This section finds the biaxial strain in the (001) plane giving CdF2 (fluorite) a birefringence of 0.0268, within 0.0010, using PBEsol calculations in the unnamed code. The permitted settings are -3.6, -2.4, -1.2 and 0 %. No other values can be requested.

A first calculation at -2.4 % gives 0.0176. This is too low. A single run does not show which direction raises the value, so a second run is made at -3.6 %. It gives 0.0263. With 0.0263 at -3.6 %, the target of 0.0268 is met after two runs.